The thickness of a film with (11-20) faces that gives Cd2PCl (R3m) a chosen band gap

Runs with WC in GPAW 26.7.0 determine the thickness of a film with (11-20) faces at which Cd2PCl (R3m) has a band gap of 1.39 eV, within 0.06 eV. The geometries rest on a prior relaxation with r2SCAN, a different method from the one used for the values. Only the settings 4.3, 6.5, 8.6 and 10.8 Å are available for this search.

At 4.3 Å, the first calculation gives 1.99 eV. The first result, from a setting at the end of the range, lies above the target. The remaining settings all lie on one side, and the search picks 6.5 Å from them. This run returns 1.38 eV. This meets the target: 6.5 Å gives 1.38 eV, after two runs.